Selection among crystals of three elements by elastic constant C11

Among 13 crystals of three elements, one with an elastic constant C11 of 46.35 GPa, within 10.00 GPa, was searched for by calculating candidates one by one with PET-MAD-S 1.6 in UPET. Values of the mean nearest-neighbour distance from earlier calculations are available for all candidates and are collected in the table below.

<table>
<tr><th>candidate</th><th>mean nearest-neighbour distance (Å)</th></tr>
<tr><td>Ga2SbP (P-4m2)</td><td>2.47</td></tr>
<tr><td>CuScO2 (R-3m)</td><td>1.90</td></tr>
<tr><td>NaBO2 (I-42d)</td><td>1.68</td></tr>
<tr><td>NaAgBr2 (P3m1)</td><td>2.92</td></tr>
<tr><td>Al5AgTe8 (F-43m)</td><td>2.71</td></tr>
<tr><td>CdSnAs2 (I-42d)</td><td>2.64</td></tr>
<tr><td>HfNbSi (P3m1)</td><td>2.57</td></tr>
<tr><td>Ba2MgBr6 (P-3m1)</td><td>3.02</td></tr>
<tr><td>Hg4SeS3 (P-43m)</td><td>2.59</td></tr>
<tr><td>NaAuTe (P6_3/mmc)</td><td>2.94</td></tr>
<tr><td>Ba3CdF8 (Pm-3m)</td><td>2.49</td></tr>
<tr><td>LiMgHg (half-Heusler)</td><td>2.73</td></tr>
<tr><td>CuPt2W (P4/mmm)</td><td>2.68</td></tr>
</table>

Earlier results for crystals of three elements show that those with a larger mean nearest-neighbour distance mostly have a lower elastic constant C11, and this trend guided the choice of candidates.

The first candidate, CuScO2, gives an elastic constant C11 of 215.01 GPa.

Next, Ga2SbP was chosen for its larger mean nearest-neighbour distance of 2.47 Å, since the previous value was too high. It yields 117.73 GPa.

Following the linear estimate of about 2.89 Å for the mean nearest-neighbour distance, the next candidate was NaAgBr2 (2.92 Å), which yields 48.26 GPa.

Accordingly, this is the crystal being sought, found after three runs.